This search targets a mean nearest-neighbour distance of 1.905 Å, within 0.001 Å, for HfTiO4 (Pc). The variable is the biaxial strain in the (010) plane, and PBEsol calculations in VASP supply each value. Runs are available at -1.5, -1, -0.5 and 0 % and at no other settings.

At 0 %, the first calculation yields 1.917 Å. The value so far is too high. Since stretching a crystal usually moves its atoms apart, the search moves to -0.5 %, which gives 1.913 Å. The linear estimate from the last two runs points to about -1.50 %. We run the nearest available setting, -1.5 %, and obtain 1.905 Å. This is within the tolerance of the target value, so the search ends.

The table below lists every run described above, in the order in which it was made.

```
strain (%)  mean nearest-neighbour distance (Å)
0                                         1.917
-0.5                                      1.913
-1.5                                      1.905
```